Selecting among crystals that contain tantalum by formation energy

Among 12 crystals that contain tantalum, we look for one with a formation energy of −0.855 eV/atom, to within 0.100 eV/atom. Candidates are calculated one after another with r2SCAN in VASP 6.6.1.

The mean nearest-neighbour distance of every candidate is already known from earlier calculations. The table lists these values.

\begin{tabular}{lr}
\hline
candidate & mean nearest-neighbour distance (Å) \\
\hline
TaIr2MoSi2 (Pmn2\_1) & 2.451 \\
TaAlCoCu (Pmm2) & 2.429 \\
Ta2NbGe3 (P-3m1) & 2.614 \\
TaCrO4 (I4\_1md) & 1.955 \\
ZrTiTa2Si4 (Pmm2) & 2.601 \\
TiTaV2O8 (Pm) & 1.918 \\
TaNbGe2 (R-3m) & 2.620 \\
Ta3Te4 (P6\_3/m) & 2.812 \\
Ba2TaAsO6 (P4/mmm) & 2.177 \\
TaSO (Cmmm) & 2.180 \\
Ta2NbIr (Heusler) & 2.789 \\
Ta2PC (P6\_3/mmc) & 2.307 \\
\hline
\end{tabular}

Guide for the search: in earlier results for crystals that contain tantalum, a larger mean nearest-neighbour distance mostly came with a higher formation energy.

The first candidate is ZrTiTa2Si4, with a formation energy of −0.371 eV/atom. Above the target: the next choice is TaIr2MoSi2, with a smaller mean nearest-neighbour distance of 2.451 Å, giving −0.726 eV/atom. From a straight line through the two latest results, the target lies at a mean nearest-neighbour distance of roughly 2.396 Å. We take TaAlCoCu, with 2.429 Å, and obtain 0.003 eV/atom. For TaAlCoCu, the result lies further from the target than before. This shows that the mean nearest-neighbour distance does not determine everything. Since the result is too high, we choose TaSO, whose mean nearest-neighbour distance of 2.180 Å is smaller. The calculation gives −1.881 eV/atom. Joining the last two results by a straight line gives a mean nearest-neighbour distance of about 2.316 Å. Among those left, Ta2PC, at 2.307 Å, is nearest. Its result is −0.844 eV/atom. The match is within the tolerance, so the search over crystals is complete.